### Sn2Sb (P2): share of Sn replaced by Ge required for a given lattice parameter c

For Sn2Sb (P2), the share of Sn replaced by Ge giving a lattice parameter c of 4.185 Å, to within 0.020 Å, was sought through a series of calculations with PET-OMAD-S in UPET. Calculations could be carried out only at 0, 12.5, 62.5, 87.5 and 100 %.

The run at 87.5 % came first and gave 4.068 Å.

The value lay below the target. Since a single run gave no direction, a second was made at 100 %, giving 3.998 Å.

A straight line through the last two runs reached the target at about 67 %. The nearest available setting, 62.5 %, gave 4.192 Å.

This was within the tolerance, and the search ended.